Using PBEsol in VASP 6.6.1, we went through 9 films that contain cadmium one candidate at a time, looking for one with an electron affinity of 4.60 eV, within 0.03 eV.

The band gap of each candidate is known from earlier calculations and is listed below.

```
candidate           crystal structure   film  band gap (eV)
MgZn2Cd2Te5(010)                 Imm2  4.5 Å            2.1
Cd2SeS(10-10)                  P6_3mc  7.3 Å            1.1
CaCdF4(11-20)                    R-3m  5.7 Å            3.8
Zn2CdSeS2(11-20)                 P3m1  3.9 Å            2.4
Zn3Cd2Te2S3(11-20)                R3m  6.1 Å            1.9
Cd4TeSeS2(010)                     Cm  4.3 Å            2.3
ZnCdSe2(11-20)                    R3m  8.3 Å            1.6
CdPbTeS(11-20)                    R3m  4.2 Å            1.6
MgCd4Te2Se3(11-20)                R3m  8.8 Å            1.5
```

We are guided by earlier results for films that contain cadmium, in which a larger band gap mostly came with a smaller electron affinity.

The first candidate is Zn3Cd2Te2S3(11-20), with an electron affinity of 3.76 eV. This is too low, so we turn to a crystal with a smaller band gap: MgCd4Te2Se3(11-20), whose band gap is 1.5 eV. It gives 4.08 eV. The value lies below the target, so we move to Cd2SeS(10-10), whose smaller band gap of 1.1 eV should help. It gives 4.61 eV. This is within the tolerance of the target value, so this crystal is the one we were looking for, found after three runs.